Protocol: the share of Ba replaced by Sr needed for a target effective hole mass of BaO (rock salt)

The question is at which share of Ba replaced by Sr the effective hole mass of BaO (rock salt) reaches 0.86 mₑ, within 0.01 mₑ. I answer it with PBE calculations in Quantum ESPRESSO. The protocol allows runs at 0, 25, 50, 75 and 100 % and at no other settings.

Run 1 is at 0 %. It gives 1.07 mₑ. Because the starting setting was already at the edge of the range and its result was too high, the search can only move in one direction. I take 25 % and obtain 0.98 mₑ.

The linear estimate from the last two runs is about 58 %. The closest setting is 50 %. It gives 0.94 mₑ. From a straight line through the last two results, I expect the target near 100 %. At 100 %, the nearest setting I can use, the result is 0.86 mₑ. That meets the target of 0.86 mₑ within the tolerance, and the search ends after four runs.